Calculations with PBEsol in SIESTA were run for Al3Cu (Cu3Au type) to find the thickness of a film with (111) faces giving a density of states near the Fermi level of 0.373 states/eV per atom, within 0.001 states/eV per atom. Runs were limited to 4.5, 6.7, 9 and 11.2 Å, and the answer was sought among these settings only.

At 6.7 Å, the first calculation gave 0.394 states/eV per atom.

This came out too high, but one run alone did not show the direction, so a second run followed at 4.5 Å, giving 0.673 states/eV per atom.

The last step went the wrong way, so the next run was made on the other side, at 11.2 Å. It gave 0.372 states/eV per atom.

That result was close enough to 0.373 states/eV per atom, so the search stopped after three runs.